Among 9 crystals of three elements, we search for one whose effective hole mass is 0.539 mₑ within 0.070 mₑ. The candidates are calculated one by one with r2SCAN, using VASP.

The candidates and their minimum direct gap, as known from earlier calculations, are these:

| candidate | structure | minimum direct gap (eV) |
|---|---|---|
| HfGeO3 | R3m | 4.07 |
| K4CdAs2 | R-3m | 1.06 |
| TlAgTe | Pnma | 0.97 |
| Ba5TeSe4 | I4/m | 2.34 |
| YGaO3 | R3c | 4.70 |
| Hf2Sb2O7 | Fd-3m | 2.57 |
| MgHgTe2 | P3m1 | 0.61 |
| Sc5InN6 | Cm | 2.28 |
| CsBe4P3 | P4/mmm | 1.21 |

For crystals of three elements, earlier calculations show that the effective hole mass is mostly larger where the minimum direct gap is larger. We made use of this trend when choosing candidates.

The search begins with Hf2Sb2O7. Its effective hole mass is 1.777 mₑ.

The result is above the target. We therefore pick MgHgTe2, whose minimum direct gap is smaller at 0.61 eV, and obtain 0.183 mₑ.

The next candidate is chosen with a straight line through the last two results, which meets the target at a minimum direct gap of about 1.05 eV. This is closest to K4CdAs2 (1.06 eV), which gives 2.046 mₑ.

A linear estimate from the last two results gives a minimum direct gap of about 0.70 eV. The closest remaining candidate is TlAgTe, at 0.97 eV. It gives 0.566 mₑ.

This is within the tolerance of the target value, so this crystal is the one we wanted and no further candidates need to be checked.